Finding the pressure that gives HfTi2NbO8 (Pmmm) the wanted lattice parameter b

For HfTi2NbO8 (Pmmm), the lattice parameter b is to be brought to 6.6036 Å, within 0.0200 Å, by varying the pressure. Calculations with MACE-MPA-0 in MACE 0.3.16 supply the values. The accessible settings are limited to 0, 4, 8 and 16 GPa.

Run one is made at 0 GPa and gives 6.7374 Å. The value so far is too high. Since pressure usually shortens the lattice parameters, the next setting is 8 GPa. It gives 6.6412 Å. The last step went the right way but not far enough. The next run, at 16 GPa, gives 6.5638 Å. No setting meets the tolerance. The target of 6.6036 Å lies between the results for 8 GPa and 16 GPa, which are neighbouring settings, but neither result is close enough. The closer is 8 GPa, with 6.6412 Å. A straight line between the two results reaches the target at about 11.9 GPa.